## Finding the pressure that gives Al3SbAsP (P3m1) the wanted volume per atom

Task: find the pressure at which the volume per atom of Al3SbAsP (P3m1) reaches 21.816 Å³, within 0.100 Å³. Each trial is a PET-MAD-S 1.6 calculation in UPET. For this exercise, the available settings are limited to 0, 2, 4, 6 and 8 GPa.

A first calculation at 0 GPa yields 24.161 Å³. So far the result is too high, and it is known that pressure lowers the volume per atom. The search therefore continues with 2 GPa and obtains 23.460 Å³. Taking a straight line through the last two points, the target falls at about 6.7 GPa. Running at the nearest setting, 6 GPa, gives 22.304 Å³. Next, a linear estimate from the last two runs gives about 7.7 GPa, so the run is made at 8 GPa. It gives 21.822 Å³. With this, the result is within the tolerance and we stop after four runs.

All the runs from this section are collected in the following table, in the order they were carried out.

```
pressure (GPa)  volume per atom (Å³)
0                             24.161
2                             23.460
6                             22.304
8                             21.822
```